# Crystals of space group P4/nmm: screening by mean nearest-neighbour distance

Among 11 crystals of space group P4/nmm, the one with a mean nearest-neighbour distance of 2.664 Å, within 0.020 Å, is sought. Candidates are calculated one after another with PBE, using GPAW. The table below lists each candidate together with its mean atomic mass, which is already known.

```
candidate  mean atomic mass (u)
BeAgP                        49
LiFeAs                       46
HfTaC2                       96
GaCuSi                       54
TaRuGe                      118
MoO3                         36
SrPd2As2                     90
BaZnAsF                      74
PdSi                         67
YZnAsO                       61
BeInP                        52
```

Earlier results for crystals of space group P4/nmm show that a higher mean atomic mass mostly goes with a larger mean nearest-neighbour distance. This tendency guided the choice of candidates.

LiFeAs is calculated first and gives 2.468 Å.

Since the result is too low, PdSi is chosen next for its higher mean atomic mass of 67 u. Its calculated value is 2.474 Å.

This result is too low, so a crystal with a higher mean atomic mass is taken next: SrPd2As2, with 90 u. It gives 2.719 Å.

Since the result is too high, BaZnAsF is chosen next for its lower mean atomic mass of 74 u. Its calculated value is 2.637 Å.

Within the set of candidates, the search produced no match. According to the results and the rule governing the search, a mean atomic mass between 74 u and 90 u would be required. No untried candidate has a value in this interval. The result closest to it was 2.637 Å, for BaZnAsF.